**Search over strain along [111] under uniaxial stress for a target mean nearest-neighbour distance of SrO (rock salt)**

The task was to determine at which strain along [111] under uniaxial stress SrO (rock salt) has a mean nearest-neighbour distance of 2.561 Å to within 0.001 Å. I answered it with PBEsol runs in the unnamed plane-wave code. The available settings are limited to -2.4, -1.6, -0.8 and 0 %, and I have no runs at any other value.

I started at -0.8 % and obtained 2.558 Å.

So far the result is too low. It is known that stretching a crystal usually moves its atoms apart. On that basis I continued with 0 %, which gave 2.561 Å. With 2.561 Å at 0 %, the target of 2.561 Å is met after two runs.